At which pressure does Ta2NbW2C5 (R-3m) reach a density of 13.530 g/cm³, within 0.020 g/cm³? Runs with CHGNet 0.3.0 in the chgnet package answer this. We can compute at 0, 2.5, 5, 7.5 and 10 GPa, and at no setting in between.

The first calculation, at 0 GPa, returns 13.275 g/cm³. Current result: too low. Because pressure raises the density, 2.5 GPa is the setting to try next. The run gives 13.414 g/cm³. Straight-line estimate: 4.6 GPa. Next run at 5 GPa, the nearest available, returns 13.534 g/cm³. Close enough to the target of 13.530 g/cm³. Search finished.